Finding a target band gap among crystals of two elements

Sought here is a crystal among 10 crystals of two elements with a band gap of 1.1 eV, within 0.2 eV. Values come from PBE0 in VASP, one candidate at a time. Prior to these calculations, PBEsol was used to relax the structures.

Listed below: the known mean atomic mass of all candidates.

```
candidate	structure	mean atomic mass (u)
Sb2O3	Pccn	58.30
HfO2	P4_2/mnm	70.16
InP	zinc blende	72.90
AlF3	ReO3 type	20.99
Si3N4	P6_3/m	20.04
Mg2Si	antifluorite	25.56
BiF3	ReO3 type	66.49
CaBr2	Pnnm	66.63
ZnTe	P6_3mc	96.49
HgS	P6_3mc	116.33
```

Earlier results for crystals of two elements show that those with a higher mean atomic mass mostly have a smaller band gap. This guides the choice.

With AlF3 as the starting point, the result is 10.8 eV. Since the result exceeds the target, HgS follows, with a higher mean atomic mass of 116.33 u, and yields 1.2 eV. With a result matching 1.1 eV, this crystal is the one looked for. It took two runs.